We search 8 elemental crystals for a c-axis phonon-limited resistivity at 300 K of 10.4 μΩ cm, within 1.0 μΩ cm. Each candidate needs its own calculation. These use PBEsol in the unnamed code. Previous calculations provide the Drude plasma energy for all candidates. They are listed in the following table.

| candidate | Drude plasma energy (eV) |
|---|---|
| Au (R-3m) | 8.7 |
| Au (hcp) | 8.8 |
| Ba (bcc) | 3.0 |
| Sc (hcp) | 3.9 |
| Ag (P6_3/mmc) | 8.9 |
| Sc (R-3m) | 3.4 |
| Cu (R-3m) | 8.7 |
| Tc (hcp) | 8.3 |

Among elemental crystals, a higher Drude plasma energy mostly goes with a lower c-axis phonon-limited resistivity at 300 K. This is known from earlier results. It guides the choice of candidates. The first calculation is for Ba. It gives 30.3 μΩ cm. The last result is too high. We therefore try Sc (hcp), whose Drude plasma energy of 3.9 eV is higher. This gives 24.8 μΩ cm. Too high. We move to a higher Drude plasma energy and choose Tc (8.3 eV). The result is 11.1 μΩ cm. The result is close enough to the target. This crystal is the answer.